We seek the share of As replaced by Ge at which PtAs (NiAs type) has a lattice parameter a of 3.871 Å, to within 0.002 Å. The answer comes from r2SCAN calculations run in VASP 6.6.1. The accessible settings are limited to 0, 6.25, 12.5 and 25 %.

A first run at 25 % gives 3.857 Å. The first run used an extreme setting, and its value was too low. Only settings on one side therefore remain. The next run uses 12.5 %. It gives 3.866 Å.

Drawing a straight line through the two latest points places the target near 5.6 %. The run is made at 6.25 %, the nearest available setting, and gives 3.874 Å. The settings 6.25 % and 12.5 % are neighbours, and their results enclose the target of 3.871 Å. Both fall outside the tolerance. Of the two, 6.25 % is closer, with 3.874 Å. The target would be reached at about 8.6 % on a straight line between them.